Which of these 11 crystals that contain gallium has a bulk modulus of 153.7 GPa, within 4.0 GPa? To find out, we calculate the bulk modulus candidate by candidate, with CHGNet 0.3.0 in the chgnet package.

For reference, we list the volume per atom of each candidate. These values come from earlier calculations.

| candidate | structure | volume per atom (Å³) |
|---|---|---|
| GaP | R-3m | 21.00 |
| NbGaSe2O2 | Cmmm | 16.91 |
| MnGaCo2 | Heusler | 11.70 |
| Ga4As3P | P-43m | 22.89 |
| GaSb | wurtzite | 29.82 |
| Ga3InAs4 | P-43m | 25.38 |
| GaInN2 | P3m1 | 13.81 |
| CsGaRu2O6 | P4/mmm | 13.46 |
| Ga4As3N | P-43m | 20.56 |
| GaAs | rock salt | 20.06 |
| CsGaTc2O6 | P4/mmm | 13.60 |

Earlier results for crystals that contain gallium show that those with a larger volume per atom mostly have a lower bulk modulus. We use this to guide the choice of candidates. For Ga3InAs4, the first crystal we calculate, the bulk modulus is 49.3 GPa. The result is below the target. We therefore choose a candidate with a smaller volume per atom, namely CsGaTc2O6 at 13.60 Å³, and obtain 152.7 GPa. At 152.7 GPa, CsGaTc2O6 is close enough to 153.7 GPa, and the search is complete after two runs.